Sought: a crystal among 16 crystals that contain copper with a density of 4.591 g/cm³, to within 0.300 g/cm³. Calculations use PET-OMAD-S in UPET 0.3.1, one candidate after another. The known mean atomic masses of the candidates are listed below.

```
candidate     structure  mean atomic mass (u)
InCuSe2           I-42d                  84.1
Li6AlCu           P-6m2                  16.5
Li2TlCuS2         P-6m2                  57.7
AlCu          NiAs type                  45.3
SrZn3Cu2         P6/mmm                  68.5
HfZnCu2         Heusler                  92.7
Zr3Cu2Rh           Cmmm                  83.9
TaCu3Te4          P-43m                 110.2
K3NaCu4Mo4N8      I-4m2                  44.5
TiCuRhW            P4mm                  99.5
NiCu3             P-6m2                  62.3
AlCuPt2          P4/mmm                 120.2
InCuAu2Sb          P3m1                 138.8
Zn3CuS4           P-43m                  48.5
CuWO4               P-1                  51.9
Al4Cu            I4/mmm                  34.3
```

Within crystals that contain copper, mean atomic mass and density mostly rise together in earlier results, with a higher mean atomic mass giving a higher density. This guides which candidate comes next.

1. The search starts with Zr3Cu2Rh, which gives 8.253 g/cm³.
2. The result is too high. Next is Zn3CuS4, whose mean atomic mass is lower at 48.5 u, and it gives 4.323 g/cm³.

This crystal is the one that was looked for, so the search ends here.